### Selection of crystals with the spinel structure by minimum direct gap

For 12 crystals with the spinel structure, the minimum direct gap is not yet known. The crystal that reaches 4.05 eV, within 0.10 eV, is located by calculating the candidates successively with LDA in FLEUR. Structural relaxation preceded these calculations and was carried out with PBEsol. Known in advance for all candidates is the mean atomic mass, as listed here:

| candidate | mean atomic mass (u) |
|---|---|
| ZnIn2O4 | 51 |
| Mg2TiO4 | 23 |
| Sc2ZnO4 | 31 |
| MgSc2S4 | 35 |
| Ga2CdS4 | 54 |
| MgIn2O4 | 45 |
| Al2CdS4 | 42 |
| ZnAl2S4 | 35 |
| CaAl2S4 | 32 |
| MgRh2O4 | 42 |
| ZnGa2O4 | 38 |
| Mg2SiO4 | 20 |

For crystals with the spinel structure, previous results indicate that the minimum direct gap is mostly smaller where the mean atomic mass is higher. The choice of the next candidate is based on this trend.

The search begins with ZnAl2S4. Its minimum direct gap is calculated to be 2.32 eV. Since the value is too low, Mg2SiO4 is calculated next, its mean atomic mass (20 u) being lower. The result is 4.95 eV. A straight line through the last two results places the target at a mean atomic mass of about 25 u. Of the remaining candidates, Mg2TiO4 comes nearest (23 u), and it gives 4.50 eV. Since the value is too high, Sc2ZnO4 is calculated next, its mean atomic mass (31 u) being higher. The result is 2.94 eV. The search ends without a match. From the results so far and the rule that guided the search, the wanted crystal should have a mean atomic mass between 23 u and 31 u. None of the untried candidates falls in that range. The closest result was that of Mg2TiO4, at 4.50 eV.